### Looking through crystals of space group P4mm for a set value of band gap

Which of these 11 crystals of space group P4mm comes to a band gap of 0.371 eV within 0.050 eV? Candidates are taken one at a time, with PBEsol calculations in ABINIT 10.8.3. The geometries used here come from an earlier relaxation with PBE.

For guidance, the known mean atomic mass of each candidate:

| candidate | mean atomic mass (u) |
|---|---|
| ZnFeNiSn | 74.66 |
| TaWSi2Ge2 | 94.37 |
| ZnNiRuSn | 85.96 |
| Cs2Na2PBr | 70.45 |
| K2Na2PBr | 39.18 |
| NbWSi2Ge2 | 79.70 |
| Na2Tl2PBr | 94.27 |
| BaTiO3 | 46.64 |
| Rb2Na2PBr | 54.63 |
| Ag4SbAs | 104.69 |
| ScBiO3 | 60.39 |

For crystals of space group P4mm, earlier data show a smaller band gap mostly accompanying a higher mean atomic mass. That trend informs which candidate comes next.

A first run on ZnNiRuSn returns a band gap of 0.000 eV. Below target, hence a candidate with a lower mean atomic mass: ZnFeNiSn, with 74.66 u, giving 0.000 eV. That is too low, so a crystal with a lower mean atomic mass is next: ScBiO3, whose mean atomic mass is 60.39 u. It gives 1.279 eV. The last two results, joined by a straight line, point to a mean atomic mass of about 70.52 u. Running Cs2Na2PBr (70.45 u), the nearest remaining, gives 0.338 eV. That is the one. Four runs in all.